We search among 8 films that contain copper for one with a maximum atomic spin moment of 3.7 μB within 0.1 μB, computing one candidate after the other with WC in FLEUR. Before these calculations, PBEsol relaxes the crystal structures. Earlier calculations supply the density of states near the Fermi level for all candidates. We list them in the table below.

| candidate | crystal structure | film | DOS within 0.2 eV of the Fermi level (states/eV per atom) |
|---|---|---|---|
| Co2NiCu(100) | I4/mmm | 6.9 Å | 1.3 |
| MnAlCdCu(110) | P4mm | 8.0 Å | 0.6 |
| NiCu(110) | P4/mmm | 7.0 Å | 1.1 |
| MnCu2Sn(001) | Cmcm | 8.6 Å | 0.5 |
| CoCu2(100) | I4/mmm | 6.1 Å | 0.9 |
| Mn2AlCu(110) | Pmmm | 8.6 Å | 0.8 |
| Fe2NiCu3(010) | – | 11 Å, Fe at the surface | 0.8 |
| NiCu4Ru2(001) | – | 8 Å, Ru at the surface | 1.3 |

Earlier results for films that contain copper show that those with a higher density of states near the Fermi level mostly have a smaller maximum atomic spin moment. We use this to guide the choice.

A first calculation for NiCu4Ru2(001) yields 0.5 μB.

That is too low, so we take a crystal with a lower density of states near the Fermi level: MnCu2Sn(001), with 0.5 states/eV per atom. It gives 3.7 μB.

This meets the target 3.7 μB, so this crystal is the one we look for. The search ends after two runs.